The question here is what pressure brings the lattice parameter a of AuSbPBr (P3m1) to 3.57 Å, to within 0.01 Å. Calculations with PBE+D3(BJ) in GPAW answer it. For this check, the available settings are 0, 0.5, 1 and 2 GPa, so the answer has to come from one of those.

Starting at 0 GPa gives 3.64 Å. The value so far is too high. Since pressure usually shortens the lattice parameters, the next run goes to 1 GPa, which gives 3.61 Å.

Drawing a straight line through the last two results puts the target near 2.33 GPa. I ran the nearest setting, 2 GPa, and got 3.57 Å. Good enough. The search ends here, after three runs in total.